## Search among crystals of three elements for a given minimum direct gap

Among 10 crystals of three elements, which one reaches a minimum direct gap of 2.46 eV within 0.07 eV? optB86b-vdW calculations in VASP 6.6.1 test one candidate at a time. The formation energy of each candidate is known from earlier calculations and is listed below.

| candidate | formation energy (eV/atom) |
|---|---|
| GaInTe2 (P-6m2) | -0.2880 |
| MgGeAs2 (I-42d) | -0.2561 |
| TiSiC2 (P3m1) | -0.1803 |
| AlBN2 (P-6m2) | -0.5662 |
| TiSnBr6 (Fm-3m) | -1.1373 |
| Mo2TeSe3 (P-3m1) | -0.5557 |
| Ca2ZnO3 (P-6m2) | -2.5118 |
| TiSnF6 (Fm-3m) | -3.0623 |
| Zn5Se3S2 (I-4m2) | -0.7597 |
| SnSeS (P3m1) | -0.4587 |

The search is guided by a trend seen in earlier results for crystals of three elements: where the formation energy is higher, the minimum direct gap is mostly smaller. The calculation for SnSeS comes first and yields 0.70 eV. The result is too low. A crystal with a lower formation energy follows, Ca2ZnO3 at -2.5118 eV/atom, and gives 1.72 eV. Since the value lies below the target, TiSnF6 is chosen next for its lower formation energy of -3.0623 eV/atom. It yields 2.41 eV. This is the crystal that was looked for, and the search stops here.